I need the shear strain between [001] and [010] at which Al4As3P (Amm2) has a mean nearest-neighbour distance of 2.4027 Å, with a tolerance of 0.0005 Å. To find it I ran r2SCAN+rVV10 calculations in the unnamed plane-wave code at several settings. The settings open to me are 0, +1.8, +3.6 and +5.4 %. Nothing in between can be run.

A first calculation at +3.6 % yields 2.4074 Å. The value is above the target. With only one point I cannot tell which way to move, so I ran a second calculation at +5.4 %, which gives 2.4029 Å. This value is acceptable, and I stopped the search.